I have 10 crystals of 5 elements to choose from and want one with a formation energy of −2.245 eV/atom, within 0.100 eV/atom. The formation energy is calculated with PBE in Quantum ESPRESSO, candidate by candidate.

The following list shows the mean atomic mass of all candidates, which is available before the search begins.

| candidate | mean atomic mass (u) |
|---|---|
| BaSrZrHfO6 (Pmmm) | 59.1 |
| BaTiSnPbO6 (Aem2) | 60.7 |
| MgZn4Cd3Se3S5 (Cm) | 63.8 |
| Mn6ZnHgCN (P4mm) | 62.2 |
| BaCaYAsO6 (F-43m) | 43.7 |
| AlGaIn2As2N2 (P2) | 63.0 |
| Ga3In3SbAs4P (Pm) | 83.8 |
| ScAl2Ga2In3O12 (R3) | 38.7 |
| Cs2InBiBr4Cl2 (I4/mmm) | 98.0 |
| ZnCd4Te2Se2S (Cm) | 96.0 |

For crystals of 5 elements, earlier results suggest that the formation energy is mostly higher where the mean atomic mass is higher. I let this guide the search.

1. My first calculation is for AlGaIn2As2N2, and it gives −0.091 eV/atom.
2. That is too high, so I turn to a crystal with a lower mean atomic mass: ScAl2Ga2In3O12, whose mean atomic mass is 38.7 u. It gives −2.152 eV/atom.

With this crystal I have found the one with −2.245 eV/atom, after two runs in all.